Crystals that contain phosphorus: locating a crystal with a prescribed band gap

To identify a crystal with a band gap of 1.0 eV (tolerance 0.1 eV) among 11 crystals that contain phosphorus, PBEsol+D3 calculations were run in SIESTA 5.4.2 for one candidate at a time. Earlier calculations had given the volume per atom of every candidate. These values are collected in the following table.

```
candidate          volume per atom (Å³)
Ga6Sb2As3P (Pmm2)                24.076
Al5InP6 (P31m)                   21.205
AlGa3P4 (P-4m2)                  20.227
Cd2PCl (P3m1)                    26.185
AlIn4SbP4 (Cm)                   25.883
MgBe2P2 (P-3m1)                  13.783
Al6SbAs2P3 (Cm)                  22.470
AgBiPCl (R3m)                    22.417
Al6SbAs3P2 (Cm)                  22.998
CdGeP2 (I-42d)                   21.981
CuPN2 (I-42d)                     9.465
```

Among crystals that contain phosphorus, earlier results showed that the band gap was mostly smaller where the volume per atom was larger, and candidates were chosen accordingly.

1. Starting with Ga6Sb2As3P, we obtained 0.3 eV.
2. As the last result was too low, the search moved to a smaller volume per atom and took AlGa3P4 (20.227 Å³), giving 1.5 eV.
3. A linear estimate from the two most recent results put the target near a volume per atom of 21.831 Å³. The closest remaining candidate was CdGeP2, with 21.981 Å³, which yielded 1.0 eV.

This crystal met the requirement, and the search ended after three runs.